How the biaxial strain in the (001) plane sets the density of Ca2SeSO6 (Pmn2_1)

This section asks which biaxial strain in the (001) plane gives Ca2SeSO6 (Pmn2_1) a density of 3.180 g/cm³, within 0.005 g/cm³. Each run is a PBE calculation in VASP. We can run calculations at 0, +1.2, +2.4 and +3.6 %, and at no other settings.

A first calculation at +1.2 % yields 3.209 g/cm³. So far the value is too high. Since stretching a crystal usually lowers its density, the next run moves to the side that this points to, with +2.4 %, and gives 3.178 g/cm³. With the result inside the tolerance around the target of 3.180 g/cm³, the search is complete. Interpolated between the runs, the exact target of 3.180 g/cm³ falls at approximately +2.32 %.